## Tuning the pressure of MgH2 (fluorite) through the volume per atom

Calculations with r2SCAN in the unnamed code are used to find the volume per atom at which MgH2 (fluorite) has a pressure of −1.3 GPa, to within 0.2 GPa. The choice is limited to 8.272, 8.801, 8.817, 9, 9.065 and 9.329 Å³, because runs were possible only at these settings.

The first run, at 9.329 Å³, gives −3.3 GPa.
Up to this point the value was too low. It is known that a smaller volume means a higher pressure, so the search moved to 9.065 Å³ and obtained −1.8 GPa.
From a straight line through the last two runs, the target should be reached near 8.977 Å³. The run at 9 Å³, the nearest available setting, gives −1.2 GPa.
This meets the target within the tolerance, which ended the search.

All of these runs are collected in the following table in the order they were carried out.

```
volume per atom (Å³)  pressure (GPa)
9.329                           −3.3
9.065                           −1.8
9                               −1.2
```